At which pressure does the volume per atom of AlBPN (P3m1) come to 11.31 Å³? The answer is found by calculations with PBEsol in Quantum ESPRESSO. A deviation of up to 0.02 Å³ is accepted. Calculations are restricted to the settings 0, 2, 4 and 8 GPa.

The first run is at 0 GPa. It gives 11.43 Å³. The value so far is too high. Since pressure lowers the volume per atom, the next setting is taken from the side this points to. That setting is 4 GPa. It gives 11.18 Å³. Fitting a straight line to the last two runs gives an estimate of 1.9 GPa. The run is made at 2 GPa, the nearest available setting. The result is 11.30 Å³. The result is close enough to the target. The search finishes after three runs.